### Locating the strain along [1-100] under uniaxial stress at which In6SbAs4P (R3) reaches a target transverse strain

We search for the strain along [1-100] under uniaxial stress at which the transverse strain of In6SbAs4P (R3) reaches 0.26 % within 0.03 %, using PBE calculations in Quantum ESPRESSO 7.5. The available settings are limited to -1, -0.5, +0.5 and +1 %.

We start at -0.5 % and obtain 0.15 %. We know that a crystal that is stretched in one direction usually shrinks across it. As the present value is too low, the search continues with -1 % and obtains 0.28 %. The search therefore ends after two runs, since the result falls within the tolerance. Interpolation between the runs gives about -0.923 % as the setting for exactly 0.26 %.